## Tuning the density of GeSnPb2 (P3m1) by pressure

The task is to locate the pressure for which the density of GeSnPb2 (P3m1) equals 7.68 g/cm³, with a tolerance of 0.03 g/cm³. All runs use r2SCAN in VASP 6.6.1. Calculations are available only at 0, 1, 2 and 3 GPa, so the question can be answered only for these settings.

At 0 GPa, the initial calculation yields 7.17 g/cm³. It is known that pressure raises the density. With the current value too low, the search therefore continues at 1 GPa, where the result is 7.35 g/cm³. A straight line through the last two runs reaches the target at about 2.8 GPa. The nearest available setting is 3 GPa, which gives 7.68 g/cm³. In total three runs were needed, as this result falls within the tolerance.